The aim is to find which of 11 crystals that contain hafnium has a mean nearest-neighbour distance of 2.238 Å, within 0.030 Å. The mean nearest-neighbour distance is calculated for one candidate at a time, with SevenNet-0+D3(BJ) in SevenNet. The table below gives the known mean atomic mass for every candidate.

| candidate | mean atomic mass (u) |
|---|---|
| BaSrZrHfO6 (P4_2/mmc) | 59.07 |
| HfTiS4 (P2/m) | 59.10 |
| ZrHfO4 (Pmmn) | 55.62 |
| Zr3HfO8 (P-4m2) | 48.35 |
| HfSi2SnO8 (I-4m2) | 40.11 |
| ZrHfS4 (P-3m1) | 66.33 |
| Ba3HfTi2O9 (Pmm2) | 55.35 |
| ZrHfSi2O8 (Imm2) | 37.82 |
| Hf2SnS6 (C2/m) | 74.23 |
| ZrHfTi2Se8 (Cmm2) | 83.10 |
| Hf2SnPbO6 (Amm2) | 77.89 |

Within crystals that contain hafnium, earlier results show a trend. Those whose mean atomic mass is higher mostly have a mean nearest-neighbour distance that is larger. This trend guides which candidate is taken next.

Zr3HfO8 is calculated first. The result is 2.088 Å. A result that is too low calls for a higher mean atomic mass. The candidate ZrHfO4 has 55.62 u. It yields 2.080 Å. The result for ZrHfO4 runs against the expected trend. Thus the mean atomic mass is not the only factor. Since the result is too low, ZrHfS4 is chosen next for its higher mean atomic mass of 66.33 u. It yields 2.551 Å. A straight line through the last two results puts the target at a mean atomic mass of about 59.21 u. Of the crystals left, HfTiS4 comes nearest (59.10 u) and gives 2.450 Å. Since the result lies above the target, a crystal with a lower mean atomic mass is taken next: BaSrZrHfO6, at 59.07 u, which gives 2.250 Å. This value is within the tolerance. The search thus ends after five runs with this crystal.